Determination of the biaxial strain in the (0001) plane yielding a specified in-plane stress for In2SeS (P-6m2)

For In2SeS (P-6m2), the biaxial strain in the (0001) plane that brings the in-plane stress to 1.1 GPa within 0.1 GPa was sought through calculations with PET-OMat-S+D3(BJ) in UPET. No settings other than -1.5, -0.75, +0.75 and +1.5 % can be used in the calculations.

Initially, a value of -0.7 GPa was obtained at -0.75 %.

Because more stretching needs more tensile stress, a value that is too low indicates on which side the next setting should lie. Accordingly, +1.5 % was tried, with a result of 1.1 GPa.

This lies within the tolerance, and the search was ended after two runs.